# Which of the crystals of space group Pmn2_1 comes closest to the wanted minimum direct gap

The search concerns 13 crystals of space group Pmn2_1. The aim is to find one with a minimum direct gap of 0.389 eV ± 0.060 eV, calculating the candidates one at a time with r2SCAN in VASP. The mean nearest-neighbour distance of each candidate is known from earlier calculations and is listed below.

```
candidate	mean nearest-neighbour distance (Å)
Cu2HgSiTe4	2.5857
CdHgS2	2.5532
AlBN2	1.6361
FePI	2.3750
FeOF	1.9352
AlBP2	2.0748
MgCu2SiSe4	2.3563
GaAgHg2S4	2.3877
Ga2SbAs	2.4990
RuSbAs	2.5277
GaInSeS	2.4415
Ag8SnSe6	2.5840
AlBAs2	2.1687
```

Among crystals of space group Pmn2_1, a larger mean nearest-neighbour distance has mostly gone with a smaller minimum direct gap in earlier results. The choice of candidates follows this. The calculation for MgCu2SiSe4, the first candidate, yields 1.350 eV. The value lies above the target. Next comes Ag8SnSe6, which has a larger mean nearest-neighbour distance, namely 2.5840 Å, and gives 0.365 eV. This crystal is the one sought, and the search ends.